### Adjusting biaxial strain in the (001) plane to reach a set density for La2Bi (I4/mmm)

PBEsol calculations in Quantum ESPRESSO are used to find at which biaxial strain in the (001) plane the density of La2Bi (I4/mmm) equals 8.08 g/cm³, within 0.01 g/cm³. Calculations can be carried out only at the following settings: 0, +0.75, +1.5 and +2.25 %.

The first run, at 0 %, gives 8.25 g/cm³.
Physically, stretching a crystal usually lowers its density. The value so far being too high, the next run uses +0.75 % and produces 8.17 g/cm³.
Using a straight line through the last two runs, the estimate is about +1.59 %. The nearest setting, +1.5 %, yields 8.08 g/cm³.
The search is complete, since this value is within the tolerance.